## Volume per atom of Zn5CdSeS5 (P3m1) versus biaxial strain in the (10-10) plane: search for a target value

The aim is to find the biaxial strain in the (10-10) plane at which the volume per atom of Zn5CdSeS5 (P3m1) reaches 21.93 Å³, within 0.04 Å³. Calculations with PET-OMat-S in UPET 0.3.1 are used. Runs can be made at -1.6, -0.8, 0, +0.8 and +1.6 % and at no other settings.

Starting at +1.6 %, the result is 22.12 Å³.

Because stretching a crystal usually gives it more volume, a value that is too high points to the next setting, +0.8 %. It gives 21.91 Å³.

The result is within tolerance, which ends the search after two runs.

Exactly 21.93 Å³ corresponds, by interpolation, to about +0.876 %.